A value of the biaxial strain in the (0001) plane is sought for which Hf2Se3S (P-3m1) has a mean nearest-neighbour distance of 2.6261 Å, within 0.0010 Å. The mean nearest-neighbour distance is calculated with PBE+D3(BJ) using GPAW. Only the settings -2, -1, 0, +1 and +2 % can be used for runs.

The first run, at -2 %, gives 2.6120 Å. Because stretching a crystal usually moves its atoms apart, a value that is too low indicates on which side the search should continue. Accordingly, 0 % is tried next, and 2.6261 Å is obtained. The target of 2.6261 Å is thus reached within the tolerance, and the search ends here.